Among 10 antimony-doped crystals that contain tellurium, I searched for one with a maximum gap near the Fermi level of 0.65 eV, within 0.02 eV. The calculations used PBEsol in VASP, one candidate per run. Here is the change in volume per atom of each candidate, taken from earlier calculations.

```
candidate	crystal structure	defect	change in volume (%)
CsAuTe	Pmma	Sb-doped, −2.4% biaxial strain in the (001) plane, cell of 24 atoms	0.38
LaCuTeO	P4/nmm	Sb-doped, cell of 32 atoms	0.07
Zn3CdTe2Se2	Cmm2	Sb-doped, cell of 32 atoms	0.52
Pb6Te5Se	P-3m1	Sb-doped, cell of 36 atoms	-0.52
MgCd5TeSe5	Cm	Sb-doped, cell of 36 atoms	1.70
MgZn4Te5	R3m	Sb-doped, cell of 30 atoms	-0.25
TiRuTe	half-Heusler	Sb-doped, cell of 24 atoms	0.16
MgTe	wurtzite	Sb-doped, cell of 36 atoms	0.20
Ge2SnTe2Se	P3m1	Sb-doped, cell of 24 atoms	-1.46
Mg3Ag2Te4	P-43m	Sb-doped, cell of 36 atoms	-0.21
```

Among antimony-doped crystals that contain tellurium, a larger change in volume per atom mostly goes with a larger maximum gap near the Fermi level. That is what earlier results show. It guided my choice here.

I started with Sb-doped Ge2SnTe2Se, which gives 0.22 eV. This falls short. Sb-doped Pb6Te5Se has a larger change in volume per atom, -0.52 %, so I tried it next. It gives 0.39 eV. Too low, so I picked Sb-doped Mg3Ag2Te4, whose change in volume per atom is larger at -0.21 %. Its result is 0.66 eV. This is the one. The search among the crystals stops here.